This section determines the share of F replaced by Cl at which BiF3 (ReO3 type) has a band gap of 1.655 eV, to within 0.030 eV, using r2SCAN calculations in VASP 6.6.1. Only a fixed set of settings could be run, namely 0, 33.3, 66.7, 83.3 and 100 %.

The first run, at 0 %, gave 3.549 eV.

Since the first result, taken at the outermost setting, was too high, only one direction was left to explore. The next run used 33.3 % and returned 2.047 eV.

The change was in the right direction but too small. A run at 66.7 % gave 1.734 eV.

The direction was correct, the distance not. At 83.3 %, further along, the result was 1.664 eV.

Since this value lies within the tolerance, no further runs were needed, and the search took four runs in total.

I list the runs here in the order in which they were performed.

```
share replaced (%)  band gap (eV)
0                           3.549
33.3                        2.047
66.7                        1.734
83.3                        1.664
```